Calculations with GFN1-xTB, run in tblite 0.8.0, are used here to find the pressure that brings the lattice parameter a of SiGeSn2 (R3m) to 4.304 Å within 0.002 Å. Runs are possible at 0, 0.5, 1 and 1.5 GPa, and at no other settings.

At 0 GPa, the starting point, the result is 4.315 Å.

The result so far is too high, and physics points the way: pressure usually shortens the lattice parameters. Moving accordingly to 0.5 GPa gives 4.305 Å.

That is within the tolerance, so the search ends after two runs.